Goal: a density of 10.64 g/cm³, within 0.10 g/cm³. Candidates: 10 crystals of two elements. Method: PBE+D3(BJ) in GPAW, one candidate per run.

We already have the mean atomic mass for all candidates. They are listed here.

| candidate | mean atomic mass (u) |
|---|---|
| WS3 (P-42_1m) | 70.0 |
| TiN (I4/mmm) | 30.9 |
| BeCl2 (Ibam) | 26.6 |
| Nb2O5 (P2_1/m) | 38.0 |
| CuH (wurtzite) | 32.3 |
| HfS2 (P6_3mc) | 80.9 |
| MoSe2 (R3m) | 84.6 |
| CuO (P6_3/mmc) | 39.8 |
| TaCl4 (C2/m) | 64.5 |
| HgO (P3_121) | 108.3 |

For crystals of two elements, a higher mean atomic mass mostly means a higher density. We use this to choose the next candidate. We calculate WS3 first. It gives 3.88 g/cm³. Too low. We move to a higher mean atomic mass and pick HgO, whose mean atomic mass is 108.3 u. This gives 10.69 g/cm³. That matches the target. The search stops here.